**Finding the share of Ga replaced by Al that sets the lattice parameter a of GaSb (zinc blende)**

This search looks for the share of Ga replaced by Al at which GaSb (zinc blende) has a lattice parameter a of 6.2232 Å, within 0.0040 Å. Each run uses SevenNet-l3i5 in SevenNet 0.13.0. Runs are available only at 0, 25, 50, 75 and 100 %.

The first run, at 100 %, gives 6.2371 Å. The starting setting was the most extreme one available. Its value exceeded the target. Settings on the far side do not exist, so the search moved the other way. With 75 %, the value is 6.2221 Å. This value lies close enough to the target of 6.2232 Å. The search is complete.